Among 17 crystals of two elements, we want the one whose density lies within 0.30 g/cm³ of 1.95 g/cm³. We calculate the density for one candidate at a time with MACE-MPA-0, using MACE.

We already have the mean atomic mass for all candidates, as listed here.

```
candidate	structure	mean atomic mass (u)
NaCl	rock salt	29.22
Li3Sb	I4/mmm	35.65
In2Cu	I4/mcm	97.73
TiAl2	I4_1/amd	33.94
Cr2Mo	cubic Laves	66.65
Al3Cu	P-3m1	36.12
La2P	I4/mmm	102.93
AuO2	Fd-3m	76.32
Ni2Ru3	P-3m1	84.12
Na3Bi	P6_3/mmc	69.49
CaGa4	C2/m	63.79
Co2Cu	P-6m2	60.47
V2Al5	P4/mbm	33.83
Nb3W	P4/mmm	115.64
Si2Pb	I-4m2	87.79
GdZn3	Pmmm	88.35
NbCu5	R-3c	68.44
```

In earlier results for crystals of two elements, candidates with a higher mean atomic mass mostly showed a higher density. That trend guides the selection here. The first candidate is Co2Cu, and its density comes out at 8.89 g/cm³. That is above the target, so the next candidate should have a lower mean atomic mass: NaCl, whose mean atomic mass is 29.22 u. It gives 2.08 g/cm³. That result is within the tolerance, so this crystal is the one sought.